For KLaRu2O6 (Amm2), the question is which biaxial strain in the (001) plane brings the density to 6.39 g/cm³, within 0.01 g/cm³. This is answered by calculations with PBEsol in SIESTA. Runs are limited to 0, +1.2, +2.4 and +3.6 %, and no intermediate settings are available.

The initial calculation at 0 % yields 6.54 g/cm³.

So far the value is too high. It is known that stretching a crystal usually lowers its density. The search therefore moves to +2.4 %, which gives 6.39 g/cm³. This agrees with the target of 6.39 g/cm³ within the tolerance, and the search ends after two runs.